### Selection of a crystal with a required Young's modulus from crystals of three elements

From a set of 13 crystals of three elements, a crystal with a Young's modulus of 214 GPa (tolerance 10 GPa) is sought. The calculations are carried out with PET-OMat-S in UPET, for one candidate at a time. The following table lists the mean nearest-neighbour distance of the candidates, taken from previous calculations.

```
candidate	structure	mean nearest-neighbour distance (Å)
Zn5CuTe6	P3m1	2.646
Na2LiSn	P6_3/mmc	3.115
Sc3SnN	Pm-3m	2.417
Co2Cu2Pt	R3m	2.552
Al4GaP5	R3m	2.384
Mn3Pt2Re3	Amm2	2.546
MgCd3S4	P-43m	2.511
Ag3PTe4	I-42m	2.644
NbRuO4	Cmmm	2.022
Si4GeSn	P3m1	2.406
TaNbSi2	Immm	2.602
CaLi2Ag3	P-3m1	2.766
Ta2AlC	R3m	2.353
```

Previous results for crystals of three elements suggest that the Young's modulus is mostly lower when the mean nearest-neighbour distance is larger, and the candidates are chosen accordingly.

1. Na2LiSn is taken as the starting candidate, and its Young's modulus is found to be 22 GPa.
2. With the value too low, Zn5CuTe6 is chosen next for its smaller mean nearest-neighbour distance of 2.646 Å. The calculation returns 47 GPa.
3. This lies below the target. With its smaller mean nearest-neighbour distance of 2.384 Å, Al4GaP5 is calculated next and gives 120 GPa.
4. From the last two results, a linear estimate suggests a mean nearest-neighbour distance of about 2.047 Å. The nearest candidate still available is NbRuO4, with a mean nearest-neighbour distance of 2.022 Å. It returns 210 GPa.

The result is within the tolerance, and the search ends with this crystal.